The question addressed here is which biaxial strain in the (0001) plane yields a volume per atom of 9.725 Å³ for Mg2ZnO3 (P-3m1), within 0.020 Å³. It is answered by PET-OMat-S calculations in UPET 0.3.1. The settings accessible to the calculations are restricted to -0.75, 0, +0.75 and +1.5 %.

Starting at 0 %, the calculation yields 9.832 Å³. It is known that stretching a crystal usually gives it more volume. With the value so far too high, −0.75 % was therefore calculated next, giving 9.719 Å³. Since the deviation from 9.725 Å³ is within the tolerance, this setting was accepted and the search was terminated after two runs.